My question here is simple: what pressure brings the band gap of GaP (zinc blende) to 1.79 eV, give or take 0.02 eV? To find out, I ran r2SCAN calculations in the unnamed plane-wave code. Only the following settings could be computed: -2, -1, 0, 3, 7, 15, 30, 50, 75 and 100 GPa.

I began with 0 GPa, which gives 1.85 eV. The value is above the target. With only one point I cannot yet tell the direction, so my second run is at 50 GPa, giving 1.10 eV. A straight line through the last two runs reaches the target at about 4.0 GPa. The nearest setting available is 3 GPa, and it gives 1.79 eV. This falls within the tolerance, and I stopped there.